The aim is to find the share of Cl replaced by Br at which KCl (rock salt) has a volume per atom of 33.0 Å³, within 0.2 Å³. The runs were made with PBEsol in the unnamed plane-wave code. For this question the available settings are 0, 25, 50, 75 and 100 %. No other values can be computed.

The first run, at 75 %, gives 34.1 Å³. This is too high. With only one run, the direction is not yet known, so a second run is made at 100 %. It gives 35.1 Å³. The last two results, joined by a straight line, reach the target at about 47 %. A run at 50 %, the nearest setting, gives 32.9 Å³. Since this falls within the tolerance, the search is complete after three runs.

The following table records each of these runs in sequence, from the first to the last.

```
share replaced (%)  volume per atom (Å³)
75                                  34.1
100                                 35.1
50                                  32.9
```